# Searching crystals of space group P4/mmm for a wanted formation energy

We looked for a crystal with a formation energy of -1.0671 eV/atom, give or take 0.1000 eV/atom, among 9 crystals of space group P4/mmm. Candidates were calculated one by one with PBEsol in Quantum ESPRESSO.

Here is the mean nearest-neighbour distance for each candidate, taken from earlier calculations.

| candidate | mean nearest-neighbour distance (Å) |
|---|---|
| CaCuS2 | 2.4385 |
| SrAgO2 | 2.2333 |
| CaZrAl2O6 | 1.9679 |
| SrTi3O6 | 2.0621 |
| Mn2CoNi | 2.4570 |
| Ga2TeS | 2.7669 |
| Sr2TiZnO6 | 2.0943 |
| InAlN2 | 2.2024 |
| ZrHf3N4 | 2.2415 |

Since earlier results for crystals of space group P4/mmm show a larger mean nearest-neighbour distance mostly going with a higher formation energy, the search follows that pattern when choosing candidates.

A first calculation for SrAgO2 gives a formation energy of -1.5542 eV/atom. Too low. We move to a larger mean nearest-neighbour distance and try ZrHf3N4 (2.2415 Å), which gives -1.9572 eV/atom. With ZrHf3N4, the result moved away from the target instead of toward it. The mean nearest-neighbour distance isn't all that counts, so we go on with the search. Since that is too low, we pick CaCuS2, whose mean nearest-neighbour distance is larger at 2.4385 Å. Its result is -1.0505 eV/atom. That matches the target of -1.0671 eV/atom, so the search ends here.